Target: a lattice parameter b of 3.084 Å for Ga2O3 (C2/m), to within 0.001 Å, by varying the share of O replaced by N. Calculations were done with CHGNet 0.3.0 in the chgnet package. We can carry out calculations at 0, 5.56, 8.33 and 16.67 %, and at no other settings.

At 16.67 % the result is 3.110 Å. Starting from an extreme setting gave a value above the target. That leaves only the settings on one side, and 5.56 % comes next, at 3.091 Å.

Linearly, the target should lie near 1.5 %. The closest setting available is 0 %, and it gives 3.084 Å. Close enough to 3.084 Å, so the search is complete.